Calculations with GFN1-xTB, run in tblite, were set up to find the biaxial strain in the (0001) plane at which the mean nearest-neighbour distance of WSe2 (P6_3/mmc) reached 2.527 Å, give or take 0.001 Å. Only a fixed set of settings was available for the simulations: 0, +1, +2 and +3 %.

At 0 %, the starting point, the result was 2.520 Å. With the current value too low, the search drew on a basic fact: stretching a crystal usually moves its atoms apart. Following it, the next run was made at +1 % and gave 2.527 Å. That settled it. The result lay within the tolerance, and two runs had been enough.